# Finding the pressure that gives Sc3In2N5 (Immm) a chosen density

Using LDA in Quantum ESPRESSO 7.5, I searched for the pressure at which Sc3In2N5 (Immm) has a density of 6.59 g/cm³, with a tolerance of 0.03 g/cm³. It should be said that runs could only be carried out at 0, 5, 10 and 20 GPa, and no intermediate settings were considered.

The search began with a run at 0 GPa, giving 6.32 g/cm³. It is known that pressure raises the density. As the result up to this point was too low, this pointed towards 10 GPa, which gave 6.60 g/cm³.

This is close enough to 6.59 g/cm³ to meet the tolerance, and so the search ended. An interpolation between the runs suggests that exactly 6.59 g/cm³ corresponds to about 9.64 GPa.